The search covers 16 crystals of space group R3m that contain selenium, looking for one with an elastic constant C44 of 13.89 GPa, within 0.60 GPa. Each candidate is calculated separately with Stillinger-Weber in LAMMPS. From earlier calculations, the mean nearest-neighbour distance of each candidate is already known:

<table>
<tr><th>candidate</th><th>mean nearest-neighbour distance (Å)</th></tr>
<tr><td>Zn3HgSeS3</td><td>2.40</td></tr>
<tr><td>Zn3HgTe3Se</td><td>2.61</td></tr>
<tr><td>ZnCd4Te3Se2</td><td>2.64</td></tr>
<tr><td>Zn3Cd5Se7S</td><td>2.52</td></tr>
<tr><td>Hg5Te3Se2</td><td>2.70</td></tr>
<tr><td>ZnCdSeS</td><td>2.43</td></tr>
<tr><td>Zn3Cd2Se4S</td><td>2.46</td></tr>
<tr><td>Cd5TeSeS3</td><td>2.56</td></tr>
<tr><td>Hg5SeS4</td><td>2.54</td></tr>
<tr><td>Zn2Hg6Te6SeS</td><td>2.59</td></tr>
<tr><td>ZnCd2HgSe2S2</td><td>2.49</td></tr>
<tr><td>ZnSe</td><td>2.45</td></tr>
<tr><td>Zn4CdSe4S</td><td>2.44</td></tr>
<tr><td>Zn7Se5S2</td><td>2.41</td></tr>
<tr><td>Zn3Hg2Se2S3</td><td>2.42</td></tr>
<tr><td>ZnCd3Te3Se</td><td>2.62</td></tr>
</table>

A pattern from earlier results for crystals of space group R3m that contain selenium helps here: those whose mean nearest-neighbour distance is larger mostly have an elastic constant C44 that is lower.

Calculated first, Zn3HgSeS3 yields an elastic constant C44 of 29.85 GPa. The result lies above the target. We move to a crystal with a larger mean nearest-neighbour distance, ZnCd4Te3Se2 (2.64 Å), and get 22.39 GPa. Since the result is too high, the search turns to Hg5Te3Se2, whose mean nearest-neighbour distance is larger at 2.70 Å. Its result is 14.22 GPa. This is the crystal the search was looking for, found after three runs.